For Ti3Se5S (single layer), a lattice parameter a of 3.34 Å is wanted, within 0.01 Å. The share of Ti replaced by W that gives it is found from PBE calculations in the unnamed code. Available settings: 0, 33.3, 66.7 and 100 %. No other settings can be run.

The search is started at 33.3 %. The result is 3.40 Å. This is too high. From one run, the direction is not known. So a second run is made at 0 %. It gives 3.48 Å. By a linear estimate, about 58 % is needed. This is rounded to 66.7 %. There, 3.34 Å is obtained. This is within the tolerance, and the search ends.